Matching a wanted shear modulus within crystals of three elements

The question here is which of 13 crystals of three elements has a shear modulus of 65.43 GPa, within 7.00 GPa. We calculate the shear modulus for one candidate at a time, using PET-OMAD-S in UPET.

The table below gives the mean nearest-neighbour distance for each candidate, taken from earlier calculations.

| candidate | mean nearest-neighbour distance (Å) |
|---|---|
| Cu3PS4 (Pm) | 2.170 |
| Li2HgI4 (P-42m) | 2.746 |
| TaVN2 (P3m1) | 1.935 |
| ZrTiSi2 (P-6m2) | 2.533 |
| W2MoO9 (Cmmm) | 1.901 |
| Ba3CdO4 (Pm-3m) | 2.679 |
| SrAuO2 (P4/mmm) | 2.245 |
| WMo3N4 (P2/m) | 2.158 |
| TiMo3N4 (C2/m) | 2.133 |
| Al6Cu3Ir (P3m1) | 2.460 |
| MgAgSn (half-Heusler) | 2.790 |
| BaAgAs (P-6m2) | 2.902 |
| PdIrGe2 (Pmc2_1) | 2.468 |

In crystals of three elements, as earlier results show, the shear modulus mostly decreases as the mean nearest-neighbour distance becomes larger. This served as our guide in the search.

Our first candidate, MgAgSn, gives a shear modulus of 18.46 GPa. Since the value is too low, the next choice is ZrTiSi2, with a smaller mean nearest-neighbour distance of 2.533 Å. Its result is 65.73 GPa. This crystal is the one the search was after. Finding it took two runs in total.